Among 9 crystals of space group Amm2, one with a mean nearest-neighbour distance of 1.7973 Å ± 0.0300 Å is sought. Each candidate is calculated in turn, using r2SCAN in GPAW 26.7.0. Known mean atomic mass for all candidates:

| candidate | mean atomic mass (u) |
|---|---|
| Pb7C | 182.8 |
| Al4SbAs2P | 51.3 |
| Mg4TeS3 | 40.1 |
| ZnCd3Se3S | 83.9 |
| ZrW3Si8 | 72.3 |
| LiAg3Pd2H4 | 54.7 |
| Al3CoNiPt | 65.6 |
| TaVFe2O8 | 39.3 |
| Cu6BiSbTe8 | 108.3 |

The choice relies on earlier results for crystals of space group Amm2: where the mean atomic mass is higher, the mean nearest-neighbour distance is mostly larger.

Starting with ZrW3Si8, the calculation gives 2.5192 Å. Above target. TaVFe2O8, whose mean atomic mass is lower at 39.3 u, gives 1.8023 Å. This crystal matches the target of 1.7973 Å. The search ends after two runs.